Adjusting biaxial strain in the (001) plane to reach a target minimum optical phonon frequency for Si7Ge (P-43m)

Search over biaxial strain in the (001) plane for Si7Ge (P-43m): the minimum optical phonon frequency should come to 115 cm⁻¹ within 1 cm⁻¹. Calculations: PBE, GPAW 26.7.0. Calculations can be done at -3.6, -2.4, -1.2 and 0 % only.

Run 1 at 0 % yields 118 cm⁻¹.
The first run used a setting at one end of the available range, and its value came out too high. Only settings on one side remain, so the next run uses −1.2 %. It gives 115 cm⁻¹.
That is near enough to 115 cm⁻¹, so the search ends after two runs.